## MgZnO2 (P-4m2): biaxial strain in the (001) plane required for a target volume per atom

For MgZnO2 (P-4m2), the biaxial strain in the (001) plane giving a volume per atom of 11.61 Å³ within 0.01 Å³ is sought by calculation (r2SCAN, VASP 6.6.1). Settings that can be run are limited to -3, -2, -1 and 0 %.

First run at 0 %: 11.82 Å³. So far the value is too high. The next run uses -1 %, chosen because stretching a crystal usually gives it more volume. It gives 11.76 Å³. From a linear estimate through the last two points, the target lies at about -3.5 %. The nearest setting available is -3 %, which gives 11.61 Å³. That meets the target 11.61 Å³ within tolerance. Search stopped after three runs.